This search looked among 12 crystals that contain lead for one with a maximum zone-centre phonon frequency without LO shift of 550.6 cm⁻¹, within 20.0 cm⁻¹. Candidates were calculated one after another using MACE-MPA-0 in MACE 0.3.16. The mean atomic mass of every candidate was already known and is listed below.

```
candidate    structure  mean atomic mass (u)
Co6PbSb         P4/mmm                 85.32
Ca2MgGe2Pb       P-4m2                 76.15
Ba4Hf5PbO15     P4/mmm                 75.56
BaRu2PbO6        I-42m                 64.27
YPbPTe          P4/mmm                113.67
Ca2TiPbO6        Fm-3m                 43.12
Si5Ge6Pb            Cm                 65.28
Ba4Zr5PbO15     P4/mmm                 58.10
CdPb2Se3         P-3m1                127.29
Pb6O             P-31c                179.89
Ta2Pb4O9         P-3m1                 88.98
BaAl2PbO6          R32                 49.45
```

Earlier results for crystals that contain lead showed that those with a higher mean atomic mass mostly had a lower maximum zone-centre phonon frequency without LO shift. This guided the choice of candidates.

The search started from BaAl2PbO6, which gave 642.2 cm⁻¹.

Being too high, this pointed to a crystal with a higher mean atomic mass. The choice was BaRu2PbO6, with 64.27 u, and it gave 538.6 cm⁻¹.

With this, the crystal matching 550.6 cm⁻¹ had been found, after two runs.